Selecting from crystals of space group P-43m that contain phosphorus by Young's modulus

We have 9 crystals of space group P-43m that contain phosphorus and want one with a Young's modulus of 75.7 GPa, give or take 5.0 GPa. The Young's modulus is obtained from PET-OMAD-S calculations in UPET, for one candidate after another.

From earlier calculations, the candidates have these values of mean nearest-neighbour distance:

| candidate | mean nearest-neighbour distance (Å) |
|---|---|
| Li4Zn4As3P | 2.4999 |
| Mg3Sb2P4 | 2.6305 |
| Ga4PN3 | 2.0317 |
| In4As3P | 2.5913 |
| Al4Sb3P | 2.5128 |
| AlB3P4 | 2.0496 |
| In4PN3 | 2.2330 |
| In3BP4 | 2.2229 |
| Cu3PSe4 | 2.3342 |

In earlier results for crystals of space group P-43m that contain phosphorus, candidates with a larger mean nearest-neighbour distance have mostly had a lower Young's modulus, which points the search in a useful direction. Our first choice is Mg3Sb2P4. Its Young's modulus is 21.1 GPa. Since this falls short, we choose a candidate with a smaller mean nearest-neighbour distance, namely Li4Zn4As3P (2.4999 Å). Its result is 106.5 GPa. A straight line through the last two results puts the target at a mean nearest-neighbour distance of about 2.5470 Å. Of the candidates left, Al4Sb3P comes nearest (2.5128 Å), and it gives 75.8 GPa. Since the result lies within the tolerance, this is the crystal sought and no further candidates need checking.